Using FLEUR with LDA, we search for the strain along a shortest lattice vector under uniaxial stress giving AgBiCl4 (single layer) a minimum direct gap of 1.510 eV, within 0.010 eV. Before these calculations, the crystal structures were relaxed with PBEsol. Only the settings 0, +1, +2 and +4 % are available for runs.

We start at +2 % and obtain 1.448 eV. Since the result falls short and a single run cannot show the direction, we probe 0 %. The result is 1.563 eV.

Next, a linear estimate: about +0.9 %. The nearest available setting is +1 %, and it gives 1.504 eV. This lies within the tolerance of the target, so the search ends after three runs.